To find the strain along [100] under uniaxial stress at which the transverse strain of MgCuO2 (P2_1/m) comes to -0.086 %, give or take 0.020 %, I did a series of r2SCAN runs in VASP 6.6.1. The only settings available for runs are -2, -1, +1 and +2 %.

At -2 % the result is 0.275 %. The result so far is too high. Since a crystal that is stretched in one direction usually shrinks across it, I moved to +1 %, which gives -0.092 %. That is close enough to -0.086 %, so I ended the search here. Interpolated between runs, -0.086 % falls at roughly +0.95 %.